The search covers 13 films with (001) faces that contain palladium. The target is a maximum atomic spin moment of 0.844 μB with a tolerance of 0.090 μB, and each candidate is calculated singly with PBEsol in GPAW 26.7.0. The density of states near the Fermi level of every candidate is known from earlier calculations. The following table collects these values.

| candidate | crystal structure | film | DOS within 0.2 eV of the Fermi level (states/eV per atom) |
|---|---|---|---|
| Co3Pd2(001) | C2/m | 4.1 Å | 1.33 |
| Ni4Pd(001) | C2/m | 15.9 Å | 1.68 |
| Fe3NiPd(001) | – | 13 Å, Pd at the surface | 0.82 |
| Mn2AgPdAs2(001) | P-4m2 | 19.5 Å | 0.50 |
| Co2PdIr(001) | – | 9 Å, Ir at the surface | 1.41 |
| Ni2CuPd(001) | – | 9 Å, Cu at the surface | 1.45 |
| Co2PdRh(001) | – | 9 Å, Rh at the surface | 1.26 |
| Fe2CoPd(001) | Cmcm | 8.1 Å | 0.87 |
| Ni2Au5Pd3(001) | – | 12 Å, Ni at the surface | 1.13 |
| Co2Pd(001) | – | 12 Å, Co at the surface | 1.13 |
| CoPd(001) | C2/m | 4.4 Å | 1.23 |
| Fe2Co4Pd3(001) | – | 12 Å, Fe at the surface | 1.23 |
| CoNi2Pd(001) | – | 9 Å, Co at the surface | 1.51 |

Earlier results for films with (001) faces that contain palladium show that the density of states near the Fermi level and the maximum atomic spin moment mostly move in opposite directions. This trend guides the choice of candidates.

The first candidate is Co2PdIr(001). Its maximum atomic spin moment comes out as 1.833 μB. The result is above the target. Moving to a higher density of states near the Fermi level leads to Ni4Pd(001), whose density of states near the Fermi level is 1.68 states/eV per atom. The calculation gives 0.830 μB. This crystal is therefore the one sought, and the search ends.